Calculations with WC in Elk 10.4.9 are carried out on 13 crystals with the wurtzite structure, one at a time, to find one with a minimum direct gap of 1.6 eV, within 0.2 eV. The crystal structures used in these calculations had previously been relaxed with PBE.

The table below gives the known mean atomic mass of every candidate.

```
candidate  mean atomic mass (u)
GeC                        42.3
BeSe                       44.0
BN                         12.4
BP                         20.9
SnC                        65.4
GaP                        50.3
AlAs                       51.0
BeS                        20.5
LiCl                       21.2
SiGe                       50.4
GaN                        41.9
BeTe                       68.3
AlSb                       74.4
```

In earlier results for crystals with the wurtzite structure, those with a higher mean atomic mass have mostly shown a smaller minimum direct gap. The search makes use of this relation when selecting candidates.

The search begins with SnC. Its minimum direct gap is calculated to be 0.7 eV. The value lies below the target. The search therefore moves to AlAs, whose mean atomic mass of 51.0 u is lower, and obtains 1.6 eV. With this result the search is complete after two runs. The crystal matches 1.6 eV within the tolerance.